**Search among iron-doped crystals for a given change in volume per atom**

The question is which of 11 iron-doped crystals has a change in volume per atom of 1.766 %, within 0.200 %. The change in volume per atom is calculated for one candidate at a time with SevenNet-0 in SevenNet.

Listed below is the distance to the site's neighbours of every candidate, as obtained in earlier calculations.

```
candidate  crystal structure                                                              defect  mean distance to neighbours (Å)
Li3Al2Pd3               Pmm2                                          Fe-doped, cell of 32 atoms                             2.69
ZnAg2I4               Pmn2_1                                          Fe-doped, cell of 28 atoms                             2.62
Si3Ge4Pb                Amm2                                          Fe-doped, cell of 32 atoms                             2.25
GeO2                P4_2/mnm                                          Fe-doped, cell of 24 atoms                             1.98
NiRu3                  P-6m2  Fe-doped, +1% biaxial strain in the (0001) plane, cell of 36 atoms                             2.59
Mg2NbAlO6                 R3                                          Fe-doped, cell of 40 atoms                             2.15
KNaVF6                 F-43m                                          Fe-doped, cell of 36 atoms                             1.96
MnN2O6                  Pa-3                                          Fe-doped, cell of 36 atoms                             2.18
Si3GeO8                 Immm                                          Fe-doped, cell of 36 atoms                             1.95
Pt2Si3              P6_3/mmc                                          Fe-doped, cell of 30 atoms                             2.36
BaAg2SnS4               I222                                          Fe-doped, cell of 32 atoms                             2.24
```

Among iron-doped crystals, a larger distance to the site's neighbours has mostly gone with a smaller change in volume per atom in earlier results. The choice of candidates follows this trend.

First in line is Fe-doped Pt2Si3, whose change in volume per atom is -1.361 %.

Since the result is below the target, the next candidate has a smaller distance to the site's neighbours. The choice is Fe-doped Si3GeO8 (1.95 Å), which gives 2.709 %.

Linear estimation from the last two results suggests a distance to the site's neighbours of about 2.04 Å. With 1.98 Å, Fe-doped GeO2 is the nearest candidate left. It yields 1.710 %.

That value lies close enough to 1.766 %, and this crystal ends the search after three runs.